## Finding the pressure that gives MgO (rock salt) a target density

The task is to find the pressure that gives MgO (rock salt) a density of 3.74 g/cm³, to within 0.03 g/cm³. The runs use r2SCAN in the unnamed code. Calculations are available only at the following settings: -2, -1, 0, 3, 7, 15, 30, 50, 75 and 100 GPa.

The first run, at -1 GPa, gives 3.58 g/cm³. So far the result is too low. It is known that pressure raises the density. The search therefore continues with 30 GPa and obtains 4.13 g/cm³. The last two runs, joined by a straight line, point to about 8.0 GPa. The run at 7 GPa, the nearest setting, gives 3.74 g/cm³. The result is close enough to the target of 3.74 g/cm³, and the search stops here.